The aim of this part is to find the strain along [001] under uniaxial stress at which the volume per atom of CdSe (zinc blende) reaches 27.71 Å³, to within 0.01 Å³, using LDA calculations in SIESTA. Only the settings -2.4, -1.6, -0.8 and 0 % were available for the runs.

I started with a run at -2.4 %, which gives 27.64 Å³. Physics gives a clear hint here: stretching a crystal usually gives it more volume. With the value too low, the next setting to try was -1.6 %, and it produced 27.68 Å³.

According to a straight line through the last two points, the target lies at about -1.00 %. The nearest setting that can be used is -0.8 %, which gives 27.71 Å³. This meets the target of 27.71 Å³ within the tolerance, which brought the search to an end.